Which of 13 crystals that contain iron has a density of 15.009 g/cm³, within 0.300 g/cm³? To answer this, the density is calculated candidate by candidate at the PBE level using VASP. For each candidate, the mean atomic mass is available in advance and is shown below.

\begin{tabular}{lrr}
\hline
candidate & structure & mean atomic mass (u) \\
\hline
FeRuP & Amm2 & 62.63 \\
Fe2SnPbO6 & R3 & 53.36 \\
FeNi & Cm & 57.27 \\
FeW3 & R-3m & 151.84 \\
MnFe2Ni7Pt2 & Pmmm & 80.64 \\
Fe2Ni9Pt & P4/mmm & 69.58 \\
CrGaFeCu & P4mm & 60.28 \\
FeCoPt2 & Cmmm & 126.23 \\
MnFeCoS4 & Imma & 42.57 \\
Fe9NiPt2 & P4/mmm & 79.29 \\
Mn6FeIrN2 & Fm-3m & 60.57 \\
Fe5CoNi4 & C2/m & 57.29 \\
FeNiTeSe & P-6m2 & 80.28 \\
\hline
\end{tabular}

Among crystals that contain iron, previous calculations show that a higher mean atomic mass generally accompanies a higher density. The selection is informed by this correlation.

The search starts with Fe2Ni9Pt, yielding 10.068 g/cm³. Since the result lies below the target, the next candidate should have a higher mean atomic mass. The choice is FeCoPt2 (126.23 u), giving 15.216 g/cm³. Agreement with 15.009 g/cm³ is achieved within the tolerance, identifying this crystal as the one sought.